We look for a crystal among 14 crystals that contain gallium whose band gap is 3.22 eV, to within 0.05 eV. Each candidate is calculated separately with r2SCAN+D3(BJ), using VASP. We took the crystal structures from an earlier relaxation with r2SCAN.

The table below lists the mean atomic mass of each candidate, which is already known.

```
candidate	structure	mean atomic mass (u)
Al5GaN6	P-6m2	24
GaSb	I-4m2	96
Ga6As5P	Cm	69
LaGa2	Imma	93
Ga3SbAs2	Imm2	80
Al5GaSb2As4	Cm	62
GaInAsN	Cm	68
Al2Ga2InAs5	Cm	68
Ga2InSb2As	Cm	95
Ga2InSb2P	P3m1	88
AlGa5Sb2As4	P1	77
Ga3As2N	Imm2	62
Al2GaIn3As6	Pm	76
AlGaIn3Sb5	Pm	105
```

Among crystals that contain gallium, a higher mean atomic mass mostly goes with a smaller band gap, as earlier results show. We use this to choose which candidate to calculate.

1. The first calculation, for Ga2InSb2As, gives 0.00 eV.
2. The result is below the target. We therefore choose a candidate with a lower mean atomic mass, namely Al5GaN6 (24 u), and obtain 3.22 eV.

This value matches the target of 3.22 eV, so the crystal is the one sought, and we stop here.